### Which of the crystals that contain tellurium has the wanted mean nearest-neighbour distance

This section searches 9 crystals that contain tellurium for one with a mean nearest-neighbour distance of 2.55 Å. A deviation of 0.02 Å is allowed. Each candidate is calculated separately with AM05 in Quantum ESPRESSO.

The mean atomic mass is already known for every candidate. It is listed in the table below.

| candidate | structure | mean atomic mass (u) |
|---|---|---|
| Cd4TeSe3 | Pm-3m | 101.8 |
| PbTe | zinc blende | 167.4 |
| MgTe | zinc blende | 76.0 |
| Na3TeF | Pm-3m | 43.1 |
| LaTe | rock salt | 133.3 |
| MgBeCd2Te4 | P3m1 | 96.1 |
| ZnHgTeSe | R3m | 118.1 |
| Cs3TeF | Pm-3m | 109.1 |
| PbTe | rock salt | 167.4 |

Among crystals that contain tellurium, a higher mean atomic mass mostly goes with a larger mean nearest-neighbour distance. This is known from earlier results. It helps us choose the next candidate.

For the first run, I chose Cs3TeF. Its calculated mean nearest-neighbour distance is 3.16 Å. Since the value is too high, the search moves to a lower mean atomic mass. The next candidate is MgTe, with 76.0 u. It gives 2.80 Å. I drew a straight line through the last two results. It meets the target at a mean atomic mass of roughly 53.0 u. Na3TeF is nearest to this, with 43.1 u, and gives 2.55 Å. The result lies within the tolerance. This crystal is the answer, found after three runs.